The hunt for a set elastic constant C11 among crystals of space group P3m1

The search here runs through 11 crystals of space group P3m1, looking for an elastic constant C11 of 254.3 GPa within 9.0 GPa. Each candidate is calculated in turn with r2SCAN+rVV10, using the unnamed plane-wave code.

The table below lists the mean nearest-neighbour distance of each candidate, taken from earlier calculations.

| candidate | mean nearest-neighbour distance (Å) |
|---|---|
| PbBr2 | 3.04 |
| In2AsP | 2.57 |
| Al3NiPt | 2.47 |
| PbCl2 | 2.91 |
| ZrSeS | 2.62 |
| PtSeO | 2.27 |
| InGe2BiS5 | 2.60 |
| Bi5SbTe3Se3 | 3.01 |
| In4Se3S | 2.61 |
| PbI2 | 3.24 |
| GaAlN2 | 1.90 |

Previous results offer a hint for crystals of space group P3m1: where the mean nearest-neighbour distance is larger, the elastic constant C11 is mostly lower.

The first candidate is In2AsP, and its elastic constant C11 comes out as 109.2 GPa.

Since the value is below the target, PtSeO follows, its mean nearest-neighbour distance of 2.27 Å being smaller. It returns 248.3 GPa.

This is the crystal the search was looking for, found after two runs.